Using PBE in CP2K 2026.2, we looked for the biaxial strain in the (0001) plane at which the minimum direct gap of YAlO3 (R32) equals 3.7 eV to within 0.1 eV. The geometries were taken from an earlier relaxation with r2SCAN. Only the settings -2, -1, 0, +1 and +2 % are available for runs, so the search is limited to these.

Starting from 0 %, the result is 4.3 eV.

Because the result is too high and the trend is not yet known, a second calculation follows at −2 %, with 4.8 eV.

From a straight line through the previous two points, the target should lie at roughly +2.4 %. Running at the nearest setting, +2 %, gives 3.8 eV.

The result is within the tolerance, which completes the search after three runs.

The runs discussed so far are summarised below, from first to last.

| strain (%) | minimum direct gap (eV) |
|---|---|
| 0 | 4.3 |
| −2 | 4.8 |
| 2 | 3.8 |